**Using pressure to adjust the lattice parameter a of AlGa2InSb4 (Pmm2)**

The goal is a lattice parameter a of 4.4021 Å for AlGa2InSb4 (Pmm2), with a tolerance of 0.0080 Å. We vary the pressure and calculate each case with PET-OMat-S in UPET 0.3.1. Not every setting can be computed. The runs are limited to 0, 2, 4 and 6 GPa.

The first run, at 0 GPa, gives 4.4676 Å.

Here the result is too high. Since pressure usually shortens the lattice parameters, we can tell where to look rather than guess. The next run uses 2 GPa, and it yields 4.4047 Å. This is within the tolerance of the target, so the search ends after two runs.